The question is which of 11 crystals of three elements has a longitudinal speed of sound of 5.464 km/s, within 0.100 km/s. The longitudinal speed of sound is calculated for one candidate at a time with PET-OMat-S+D3(BJ) in UPET 0.3.1.

Earlier calculations already give the mean nearest-neighbour distance for every candidate. These values are collected in the following table.

| candidate | mean nearest-neighbour distance (Å) |
|---|---|
| InAlSb2 (P-4m2) | 2.72 |
| Ta3VO10 (P1) | 1.86 |
| TaNb2Bi3 (Cm) | 2.85 |
| Al5InAs6 (C222) | 2.47 |
| Ga3InS6 (P1) | 2.28 |
| Al3SbAs2 (C222_1) | 2.49 |
| AlInS3 (R3c) | 2.42 |
| CdHg4Te5 (I-4m2) | 2.83 |
| In4As3P (R3m) | 2.61 |
| Hg5TeSe4 (I-4m2) | 2.70 |
| Si3Ge3N8 (R3) | 1.76 |

Among crystals of three elements, the mean nearest-neighbour distance and the longitudinal speed of sound have mostly moved in opposite directions in earlier results: where the mean nearest-neighbour distance is larger, the longitudinal speed of sound is usually lower. The search uses this as a guide.

Si3Ge3N8 is calculated first and gives 9.075 km/s.

Since the value is too high, a larger mean nearest-neighbour distance is needed. Al3SbAs2 has 2.49 Å and gives 5.363 km/s.

A straight line through the last two results puts the target at a mean nearest-neighbour distance of about 2.47 Å. Of those left, Al5InAs6 comes nearest (2.47 Å). It gives 5.396 km/s.

That matches the target of 5.464 km/s, and the search stops after three runs.